We looked for the strain along [110] under uniaxial stress at which VPt3 (I4/mmm) has a Fermi velocity of 3.24 ×10⁵ m/s, to within 0.01 ×10⁵ m/s, using PBEsol in VASP 6.6.1. Runs were only possible at -3, -2, -1 and 0 %.

A first run was made at 0 % and gave 3.09 ×10⁵ m/s. After the first run at the end of the range gave too low a value, the only settings left were on one side of it. We ran −2 % next. The result was 3.24 ×10⁵ m/s. With 3.24 ×10⁵ m/s at −2 %, the 3.24 ×10⁵ m/s target was reached in two runs.